The aim was to find the biaxial strain in the (0001) plane for which the volume per atom of Sb2Te2Se (R-3m) equals 30.05 Å³ within 0.03 Å³. All runs used PBE+D3(BJ) in VASP. Calculations are available only at the following settings: 0, +0.75, +1.5 and +2.25 %.

The first run, at 0 %, gives 29.68 Å³. It is known that stretching a crystal usually gives it more volume. As the value so far was too low, the search moved to +1.5 %, where the result was 30.07 Å³. With the target of 30.05 Å³ reproduced within the tolerance, the search is complete. The exact target of 30.05 Å³ corresponds, by interpolation between the runs, to about +1.423 %.